Here we search among 12 crystals that contain bismuth for one with a Debye temperature of 205.49 K, within 10.00 K. Each candidate is calculated in turn with PBEsol in GPAW.

The mean atomic mass needs no new calculation. The values for all candidates are these:

```
candidate          structure  mean atomic mass (u)
Au2Bi            cubic Laves                200.97
TlBiO3      cubic perovskite                 92.27
Na3Bi               P6_3/mmc                 69.49
Sr3BiAs                Pm-3m                109.35
KNa2Bi               Heusler                 73.51
K2NbBiO6               Fm-3m                 47.61
K2Ca2BiAs               P4mm                 73.71
RbBiO3      cubic perovskite                 68.49
Ba2BiAsO6              Fm-3m                 65.46
Ca4Bi2O               I4/mmm                 84.90
Mg3Bi             Cu3Au type                 70.47
Al2In2BiP3              Amm2                 73.19
```

For crystals that contain bismuth, earlier results suggest that the Debye temperature is mostly lower where the mean atomic mass is higher. We let this guide the search. The first candidate is TlBiO3, and its Debye temperature comes out as 320.38 K. The result is above the target, so we pick a crystal with a higher mean atomic mass. Sr3BiAs, at 109.35 u, gives 204.54 K. This is the crystal we were looking for, and the search ends here.